We want a crystal with an elastic constant C11 of 404 GPa, give or take 10 GPa, from a set of 10 crystals that contain chromium. Each candidate gets its own PET-OMat-S calculation in UPET.

From earlier calculations, we already know the formation energy of every candidate. The table lists them.

| candidate | structure | formation energy (eV/atom) |
|---|---|---|
| CrCd2Pt2Ru | R3m | 0.349 |
| Nb3CrN4 | R-3m | −0.791 |
| HfNbCrN3 | P3m1 | −1.074 |
| CrFeGe | P6_3/mmc | 0.066 |
| MnCrP2 | P-3m1 | −0.499 |
| VCrP2 | P-3m1 | −0.677 |
| CrCuAsBr | R3m | −0.024 |
| ZrCr2MoN4 | P3m1 | −0.683 |
| Ti4CrN3 | P6_3/mmc | −1.294 |
| CrRuN2 | P3m1 | −0.087 |

The choice is guided by earlier results for crystals that contain chromium. There, crystals with a higher formation energy mostly had a lower elastic constant C11.

1. Candidate one is CrFeGe, which gives 151 GPa.
2. Since the result is too low, we turn to HfNbCrN3, which has a lower formation energy (−1.074 eV/atom). It gives 409 GPa.

This is the crystal we were looking for, so the search stops here.